## Finding the biaxial strain in the (0001) plane at which Li2GeTeO6 (R3) reaches a target minimum direct gap

Here is how I found the biaxial strain in the (0001) plane at which Li2GeTeO6 (R3) has a minimum direct gap of 2.76 eV, to within 0.01 eV. All runs were done with LAK in VASP. I should add that I can only run the calculations at -1, 0, +1 and +2 % and at nothing in between.

To begin with I tried +2 %, which gave 2.66 eV. Since the starting run sat at the extreme end of the range and its result was already too low, the search could only move the other way. I tried 0 % next and got 2.87 eV. A linear estimate from the last two runs gives roughly +1.0 %, and since +1 % is the nearest available setting, I ran that and obtained 2.77 eV. Since this lies within the tolerance, the search was complete after three runs.

For reference, the table below lists every run from above in the order it was done.

| strain (%) | minimum direct gap (eV) |
|---|---|
| 2 | 2.66 |
| 0 | 2.87 |
| 1 | 2.77 |